Films with (110) faces that contain copper: crystal with a given work function

Task: among 12 films with (110) faces that contain copper, find one with a work function of 3.42 eV (tolerance 0.05 eV). Method: PBE, in GPAW, one candidate per run. Values of mean nearest-neighbour distance from earlier calculations are as follows.

```
candidate       crystal structure                     film  mean nearest-neighbour distance (Å)
NiCuRu(110)                  I4mm                    9.1 Å                                2.490
CoCuAs4(110)                  P-1                    8.7 Å                                2.341
Al3Cu5Sn2(110)                  –  10 Å, Sn at the surface                                2.592
Co2Cu(110)                 I4/mmm                    9.0 Å                                2.422
CuPt(110)                  P4/mmm                    5.9 Å                                2.644
NiCu5(110)                   C2/m                    9.8 Å                                2.496
YZr2Cu3(110)                    –   7 Å, Zr at the surface                                2.826
AlInCu(110)                     –   8 Å, In at the surface                                2.517
YSc2Cu3(110)                    –   7 Å, Sc at the surface                                2.828
ZnNi2Cu(110)              Heusler                    6.1 Å                                2.445
Al3InCu2(110)                Fmm2                    6.5 Å                                2.574
CoCu2Ag(110)               P4/mmm                    5.7 Å                                2.528
```

Trend for films with (110) faces that contain copper from earlier results: larger mean nearest-neighbour distance, mostly smaller work function. The candidates are chosen accordingly.

For Co2Cu(110), the first candidate, the work function is 4.68 eV.

Too high. Next candidate, larger in mean nearest-neighbour distance: YZr2Cu3(110) (2.826 Å), with 3.75 eV.

Above the target, so the choice moves to a larger mean nearest-neighbour distance. YSc2Cu3(110) (2.828 Å) gives 3.45 eV.

The target is 3.42 eV, and this crystal meets it. Total: three runs.